We search among 9 crystals of space group P-4m2 for one with a minimum direct gap of 0.732 eV within 0.080 eV, computing one candidate at a time with B3PW91 in PySCF 2.15.1. Before these calculations, we relax the crystal structures with PBE. The mean atomic mass is already known for every candidate. The table lists it:

```
candidate  mean atomic mass (u)
InCuTe2                   108.4
Al2AsP                     40.0
In2AsP                     83.9
Ga2AsP                     61.3
GaAlP2                     39.7
AlInP2                     50.9
AlInAs2                    72.9
Al2SbP                     51.7
Cd2TeSe                   107.8
```

Among crystals of space group P-4m2, a higher mean atomic mass has mostly gone together with a smaller minimum direct gap in earlier results, and the search makes use of this.

1. The first candidate is GaAlP2, and its minimum direct gap comes out as 2.927 eV.
2. The result lies above the target. We move to a higher mean atomic mass and choose InCuTe2 (108.4 u), which yields 0.698 eV.

With its value inside the tolerance around the target of 0.732 eV, this crystal completes the search after two runs.